The question is at which strain along [001] under uniaxial stress the density of HgPdPb4 (I422) reaches 11.517 g/cm³, within 0.020 g/cm³. This can be answered with calculations using PET-OMat-S in UPET 0.3.1. Of all the settings one might want, only -2, -1, 0 and +1 % can actually be computed.

The first calculation is at 0 % and yields 11.477 g/cm³.

Here it helps to recall that stretching a crystal usually lowers its density. The value is currently too low, so the next run uses -1 % and gives 11.559 g/cm³.

The neighbouring settings -1 % and 0 % give results on either side of 11.517 g/cm³, but both miss the tolerance, and there is nothing in between to try. The better of the two is 0 %, with 11.477 g/cm³. Linear interpolation between them suggests the target would be reached at about -0.5 %.